### A target defect formation energy among point defects in crystals that contain nitrogen

Question: which of 15 point defects in crystals that contain nitrogen has a defect formation energy of 5.257 eV, within 0.400 eV? We calculate the defect formation energy with r2SCAN in VASP 6.6.1, one candidate at a time.

Known outward shifts of the neighbours of the candidates, from earlier calculations:

```
candidate,crystal structure,defect,mean outward shift of neighbours (Å)
Hf4BN3,Pm-3m,"Hf vacancy (next to 6 N), cell of 31 atoms",0.127
Ge2SiN4,I-42d,"N vacancy, cell of 27 atoms",-0.066
Al2GaN3,Cm,"N vacancy (site 3 of 6), cell of 35 atoms",-0.028
Zr3N4,I-43d,"Zr vacancy, cell of 27 atoms",0.449
HfTiCN,R3m,"Hf-on-Ti antisite, cell of 28 atoms",0.033
ZnGeN2,R-3m,"Ge vacancy, cell of 27 atoms",0.224
ScAlN2,R3m,"Sc vacancy, cell of 27 atoms",0.097
B3PN2,P3m1,"B vacancy (next to 3 N), cell of 23 atoms",0.168
AlGaAsN,P3m1,"Al-on-Ga antisite, cell of 36 atoms",-0.084
Hf8N5,P-4m2,"Hf vacancy (site 4 of 4), cell of 25 atoms",0.029
Hf4CN3,R-3m,"Hf vacancy (next to 3 C and 3 N), cell of 31 atoms",0.097
Cu3N,ReO3 type,"Cu vacancy, cell of 31 atoms",0.019
YIn3N4,Pm-3m,"N vacancy (next to 4 In and 2 Y), cell of 31 atoms",0.027
In3AsPN,P3m1,"As vacancy, cell of 23 atoms",-0.177
B2PN,R3m,"B-on-P antisite, cell of 28 atoms",-0.144
```

In earlier results for point defects in crystals that contain nitrogen, outward shift of the neighbours and defect formation energy mostly rise together: a larger outward shift of the neighbours, a higher defect formation energy. That tells us where to look.

The first crystal calculated is the Hf vacancy in Hf4BN3. Result: 2.441 eV. The value falls short. A larger outward shift of the neighbours should help, so the Ge vacancy in ZnGeN2, at 0.224 Å. It gives 5.147 eV. This is the crystal that was sought, with a value matching 5.257 eV.